### Finding the strain along [100] under uniaxial stress at which MnFe4Ni3Pd2 (P4mm) reaches a target density

The task is to find the strain along [100] under uniaxial stress at which MnFe4Ni3Pd2 (P4mm) has a density of 8.95 g/cm³, to within 0.01 g/cm³. Each run uses PET-OMat-S in UPET. Runs can only be done at 0, +0.75, +1.5 and +2.25 %. Nothing in between is available.

At 0 %, the first calculation yields 8.97 g/cm³.

So far the result is too high. It is known that stretching a crystal usually lowers its density. This points to +1.5 % as the next setting, and it gives 8.87 g/cm³.

Since the results at 0 % and +1.5 % bracket the target, we try +0.75 %, which lies in between, and obtain 8.95 g/cm³.

That is close enough to the target of 8.95 g/cm³, so the search stops here after three runs.